At which strain along [11-20] under uniaxial stress does the volume per atom of TiIn3O6 (R3) reach 12.826 Å³, within 0.006 Å³? SevenNet-l3i5 calculations in SevenNet answer this. Calculations are available only at the following settings: 0, +1.2, +2.4 and +3.6 %.

Starting at 0 %, the value comes out as 12.792 Å³.

The value so far is too low. Since stretching a crystal usually gives it more volume, the next run uses +2.4 %, which gives 12.868 Å³.

A linear estimate from the last two runs points to about +1.1 %. The closest setting available is +1.2 %, which gives 12.828 Å³.

The value falls inside the tolerance around the target, 12.826 Å³, and the search ends.

The runs appear in the table below in the order in which they were carried out.

\begin{tabular}{lr}
\hline
strain (\%) & volume per atom (Å³) \\
\hline
0 & 12.792 \\
2.4 & 12.868 \\
1.2 & 12.828 \\
\hline
\end{tabular}